Which of 10 crystals of space group P3m1 has a density of 4.54 g/cm³, within 0.09 g/cm³? The density is calculated with optB88-vdW in SIESTA, one candidate at a time. The table lists the known mean atomic mass of every candidate.

<table>
<tr><th>candidate</th><th>mean atomic mass (u)</th></tr>
<tr><td>AlGaInN3</td><td>42.3</td></tr>
<tr><td>In3P2N</td><td>70.1</td></tr>
<tr><td>W3Te2Se4</td><td>124.7</td></tr>
<tr><td>Al5InSbN5</td><td>36.8</td></tr>
<tr><td>ZnBeS2</td><td>34.6</td></tr>
<tr><td>Si3SnC4</td><td>31.4</td></tr>
<tr><td>ScAlN2</td><td>25.0</td></tr>
<tr><td>Zr2Te2SeS</td><td>91.4</td></tr>
<tr><td>Si3Sn4C</td><td>71.4</td></tr>
<tr><td>In4SbAs3</td><td>100.7</td></tr>
</table>

For crystals of space group P3m1, earlier results link a higher mean atomic mass to a higher density in most cases. The choice of the next candidate follows this trend. First comes In4SbAs3. Its density is 5.28 g/cm³. The result is too high. A crystal with a lower mean atomic mass follows, Zr2Te2SeS at 91.4 u, and gives 5.50 g/cm³. Against the rule of thumb, Zr2Te2SeS moved the result away from the target. The mean atomic mass alone does not decide the outcome. To lower the result, a crystal with a lower mean atomic mass is taken: Si3Sn4C (71.4 u). Its result is 4.56 g/cm³. The result lies within the tolerance, so this crystal is the one sought. The search took three runs.